Here the question is which of 10 crystals of space group I-4m2 that contain selenium has a band gap of 0.37 eV, within 0.04 eV. To answer it, I calculate the band gap with PBEsol in the unnamed code, one crystal at a time. As a guide, here is the known mean atomic mass of each candidate.

| candidate | mean atomic mass (u) |
|---|---|
| Cd5TeSe4 | 101 |
| Mg2Cd3Se5 | 78 |
| GaGeBiSe4 | 95 |
| MgHg4Se5 | 122 |
| Hg3Te2Se | 156 |
| In2AuBiSe2 | 132 |
| Zn5TeSe4 | 77 |
| Zn3Te2Se | 88 |
| ZrHfSe4 | 98 |
| Y2CuPSe2 | 72 |

Among crystals of space group I-4m2 that contain selenium, a higher mean atomic mass mostly goes with a smaller band gap, as earlier results show. This tells me which candidate to try.

For In2AuBiSe2, the first crystal I calculate, the result is 0.00 eV. That is too low, so I turn to a crystal with a lower mean atomic mass: MgHg4Se5, whose mean atomic mass is 122 u. It gives 0.00 eV. Too low, so the next candidate should have a lower mean atomic mass. I pick Cd5TeSe4, with 101 u, which gives 0.37 eV. This candidate is the one I wanted, found after three runs.